We ask at which share of Al replaced by Ga the volume per atom of Al2O3 (R-3c) reaches 8.775 Å³, within 0.070 Å³, and answer with SevenNet-l3i5 calculations in SevenNet 0.13.0. We treat the settings as a discrete list: 0, 25, 50, 75 and 100 %. A run at any value outside this list is not possible.

We begin at 100 %, which gives 10.066 Å³. Our first choice is the setting at one end of the range, and the result is too high. Only one side is left to search. We continue with 75 %, which gives 9.714 Å³. If we draw a straight line through the last two results, it hits the target near 8 %. At 0 %, the nearest setting, we obtain 8.751 Å³. With this value inside the tolerance, the search is complete after three runs.